The task is to find, among 10 crystals that contain yttrium, a crystal with a shear modulus of 13.7 GPa, within 2.0 GPa. The shear modulus is computed for one candidate after another, using HSE06 in the unnamed plane-wave code. Earlier calculations give the mean nearest-neighbour distance of each candidate. The table below lists these values.

```
candidate	structure	mean nearest-neighbour distance (Å)
Y2Se3	P-3m1	2.8341
Y2C	R-3m	2.4861
Y3InO	Pm-3m	2.5804
Y3Mg2Zn	P-3m1	3.2056
YTaN2	P6_3/mmc	2.2611
YTaO4	Cmc2_1	1.9933
Y3GaO	Pm-3m	2.5364
Y3ZnN	Pm-3m	2.5844
Y3CdN	Pm-3m	2.6120
Y3Mg2Sn	P-3m1	3.1746
```

For crystals that contain yttrium, earlier results link the mean nearest-neighbour distance to the shear modulus. A larger mean nearest-neighbour distance mostly comes with a lower shear modulus. The search follows this trend.

The search begins with YTaO4, which gives 75.7 GPa.

The last result lies above the target. We pick Y2C, since its mean nearest-neighbour distance of 2.4861 Å is larger. Its result is 36.8 GPa.

A linear estimate from the last two results suggests a mean nearest-neighbour distance of about 2.7787 Å. Among those left, Y2Se3 is nearest, at 2.8341 Å. Its result is 12.9 GPa.

That is close enough to 13.7 GPa. This crystal is our answer.